## Search over strain along [100] under uniaxial stress for a target transverse strain in MgCu2 (I4/mmm)

For MgCu2 (I4/mmm), the strain along [100] under uniaxial stress was sought at which the transverse strain equals 1.48 % to within 0.20 %, using GPAW 26.7.0 with PBE. Runs can be carried out at -3, -1.5, +1.5 and +3 % and at no other settings.

At -1.5 %, the first calculation yielded 0.87 %. As the result is too low and a crystal that is stretched in one direction usually shrinks across it, the search was moved accordingly. With -3 %, 1.60 % was obtained.

The required value of 1.48 % is reproduced within the tolerance. No further settings were tried. If exactly 1.48 % is required, interpolation between the runs gives a setting of about -2.75 %.